The aim here is to find the uniaxial strain along x at which Ir (fcc) attains a volume per atom of 15.37 Å³, to within 0.08 Å³. The answer comes from calculations with PBE, run in the unnamed plane-wave code. Calculations are available only at the following settings: -4.46, -2.89, 0 and +5.96 %.

At 0 %, the starting point, the calculation returns 14.51 Å³.
It is well established that stretching a crystal usually gives it more volume. As the current result was too low, the setting +5.96 % was the sensible next choice, and it returned 15.37 Å³.
The result falls within the tolerance, which concludes the search.